Here we search 13 crystals of three elements for one with a net spin moment per atom of 2.4 μB, with a tolerance of 0.1 μB. Each step is a PBE+U calculation in VASP for a single candidate. Before we start, it helps to look at the volume per atom of each candidate, which is known from earlier calculations.

```
candidate  structure  volume per atom (Å³)
MnFeF4         P-4m2                  12.1
Eu2Ag2Pb    P4_2/mnm                  29.2
Gd12Co6Sn       Im-3                  25.0
Eu2CuAg11     Pmc2_1                  20.9
CaMn4O9         P4/n                  12.7
Eu2Ag2Ge3       Cmcm                  23.2
Ca2FeF6         Cmce                  13.5
EuGa2Se4        Cccm                  27.6
GdCoGe          Pnma                  18.0
VPO4            Cmcm                  11.3
EuCd3Co2        Cmcm                  21.1
LiEuPb        P6_3mc                  28.9
NiCu5F8         R-3m                  13.0
```

Earlier results tell us something helpful about crystals of three elements: those with a larger volume per atom mostly have a larger net spin moment per atom. We let this guide the search.

We start with CaMn4O9. The calculation gives 0.9 μB. Since the value falls short, we look for a larger volume per atom. Eu2CuAg11 has 20.9 Å³, and its result is 0.0 μB. For Eu2CuAg11 the value went the wrong way, which the rule of thumb did not predict. This shows the volume per atom is only part of the story, and the search continues. We are below the target, so we go to Eu2Ag2Pb, whose volume per atom of 29.2 Å³ is larger. This gives 2.9 μB. From a linear estimate through the last two points, the target lay near a volume per atom of 27.8 Å³. The nearest candidate left was EuGa2Se4, with 27.6 Å³. Its result was 1.0 μB. A linear estimate from the last two results suggests a volume per atom of about 28.8 Å³. Among the crystals still left, LiEuPb is nearest, at 28.9 Å³. Its result is 2.4 μB. This crystal matches the target closely enough, and the search is complete.